At what pressure does the lattice parameter a of CeO2 (fluorite) come to 5.3794 Å, within 0.0040 Å? This is answered by calculations with PBEsol, carried out in GPAW. The settings covered by the runs are 0, 2.5, 5 and 10 GPa. No other settings can be checked with this data.

A first run is made at 0 GPa. It gives 5.4047 Å.

The value so far is too high. Since pressure usually shortens the lattice parameters, the next run uses 2.5 GPa, which gives 5.3820 Å. That lies close enough to the target of 5.3794 Å, so no further runs are needed.